## Selection by change in volume per atom among point defects in crystals that contain selenium

Which of 9 point defects in crystals that contain selenium has a change in volume per atom of 2.30 %, within 0.08 %? To answer this, the change in volume per atom is computed for each candidate in turn, with PET-OMat-S+D3(BJ) in UPET 0.3.1.

For each candidate, the distance to the site's neighbours has been determined in earlier calculations:

| candidate | crystal structure | defect | mean distance to neighbours (Å) |
|---|---|---|---|
| ZrTiSeS3 | P3m1 | Sb-doped, cell of 24 atoms | 2.5775 |
| GaIn3TeSe3 | P3m1 | I-doped, cell of 32 atoms | 2.8829 |
| ZrHf2Se3S3 | P3m1 | Br-doped, cell of 36 atoms | 2.7785 |
| HfSeS | P3m1 | Sb-doped, cell of 27 atoms | 2.7068 |
| WMo3Se3S5 | Pm | Cl-doped, cell of 24 atoms | 2.4812 |
| ZrHfSnSe6 | P3m1 | Te-doped, cell of 36 atoms | 2.8703 |
| Ga4TeSe3 | P3m1 | Sn-doped, cell of 32 atoms | 2.6502 |
| Hf3SeS5 | P3m1 | Cl-doped, cell of 36 atoms | 2.6392 |
| Al4TeSeS2 | P3m1 | 25% Zn | 2.3439 |

Previous results for point defects in crystals that contain selenium show distance to the site's neighbours and change in volume per atom rising together in most cases, those with a larger distance to the site's neighbours having a larger change in volume per atom. This was used to direct the search. Sn-doped Ga4TeSe3 is calculated first and gives 1.18 %. Since the result is too low, Te-doped ZrHfSnSe6 is chosen next for its larger distance to the site's neighbours of 2.8703 Å. Its calculated value is 0.89 %. Te-doped ZrHfSnSe6 does not follow the rule of thumb, as its result lies further from the target. Factors other than the distance to the site's neighbours thus contribute. The search proceeds. Since the result is too low, I-doped GaIn3TeSe3 is chosen next for its larger distance to the site's neighbours of 2.8829 Å. Its calculated value is 2.26 %. Its value lies within the tolerance, and it is thus the crystal sought.